The task is to find, among 17 crystals that contain zinc, a crystal with a volume per atom of 15.40 Å³. The tolerance is 0.60 Å³. The calculations use PBEsol in VASP 6.6.1, one candidate at a time.

The mean atomic mass of all candidates is already available. It is listed below.

```
candidate    structure  mean atomic mass (u)
Nd2ZnO4         I4/mmm                    60
Mg5Zn2O7          C2/m                    26
Mg2ZnCuO4        P-6m2                    30
ZnPb4             Ccce                   179
Mn6ZnInC2       P4/mmm                    53
ZrZnN2            Ima2                    46
Mg4ZnCdO6         P2/m                    31
ZnPbS2             R3m                    84
MgZn2Be2O5          Cm                    25
Y3ZnTl2          P-3m1                   123
ZnAl2O4         spinel                    26
K2ZnH4          I4/mmm                    21
Zn3CdSe3S          R3m                    72
Lu6ZnGeC2       P4/mmm                   121
Zn2Al3            Immm                    42
Ti3TaZn2Si2       Fmm2                    64
NbZn            P4/mmm                    79
```

Earlier results for crystals that contain zinc help here. In them, mean atomic mass and volume per atom mostly increase together. The choice of candidate follows from this.

We start with ZrZnN2. The calculation gives 17.59 Å³. The value is too high. We therefore choose a crystal with a lower mean atomic mass. That crystal is Mg4ZnCdO6, with 31 u. It gives 10.06 Å³. By a straight line through the last two results, the target lies near a mean atomic mass of 42 u. We take Zn2Al3, whose mean atomic mass of 42 u is closest among those left. It gives 15.53 Å³. The value meets the target of 15.40 Å³. The search ends with this crystal.